## Finding the pressure that gives PbZrO3 (cubic perovskite) a target maximum zone-centre phonon frequency without LO shift

Which pressure gives PbZrO3 (cubic perovskite) a maximum zone-centre phonon frequency without LO shift of 584.09 cm⁻¹, to within 3.00 cm⁻¹? Runs with PET-OMat-S in UPET 0.3.1 settle the question. You can run the calculation only at 0, 2, 4, 6 and 8 GPa.

At 6 GPa, the first calculation yields 567.22 cm⁻¹.

This lies too low. To learn which way the value moves, a second run at 2 GPa follows, giving 534.44 cm⁻¹.

Drawing a straight line through the last two results puts the target near 8.1 GPa. The run at 8 GPa, the nearest setting, gives 582.53 cm⁻¹.

This lies within the tolerance, so the search stops.